At which shear strain between [110] and [001] does the minimum direct gap of InP (zinc blende) come to 0.43 eV, within 0.01 eV? Calculations with PBEsol in VASP answer this. Runs are possible at 0, +1.2, +2.4 and +3.6 % only.

At 0 %, the first calculation gives 0.57 eV.

The first result, from a setting at the end of the range, lies above the target. The remaining settings all lie on one side, and the search picks +1.2 % from them. This run returns 0.52 eV.

A linear estimate from the last two runs puts the target near +3.4 %. The run at +3.6 %, the closest setting available, gives 0.43 eV.

This lies within the tolerance, so the search stops here.